This search concerned the share of N replaced by P needed for BN (P6_3/mmc) to reach a density of 2.00 g/cm³, within 0.01 g/cm³. The density was calculated with rVV10, using the unnamed plane-wave code. Runs were possible at 0, 33.3, 66.7, 83.3 and 100 % and at no intermediate or further settings.

Starting at 66.7 %, the first result was 2.16 g/cm³.
The value was too high. Since one run alone did not show which way to go, a second run followed at 100 %, giving 1.96 g/cm³.
Because the target was enclosed by the results at 66.7 % and 100 %, the next run was made in between, at 83.3 %, giving 2.00 g/cm³.
This met the target within the tolerance, which concluded the search.